The thickness of a film with (110) faces at which GaP (zinc blende) reaches a given minimum direct gap

At what thickness of a film with (110) faces does the minimum direct gap of GaP (zinc blende) come to 1.87 eV, within 0.02 eV? This is answered by calculations with PBE, carried out in VASP. Within this data set, results can only be looked up at 3.9, 7.8, 11.7 and 15.6 Å.

At 11.7 Å, the first calculation gives 1.75 eV.

That is too low, but one result alone does not tell which way to move. So the next run is at 7.8 Å, which gives 1.86 eV. That lies close enough to the target of 1.87 eV, so no further runs are needed.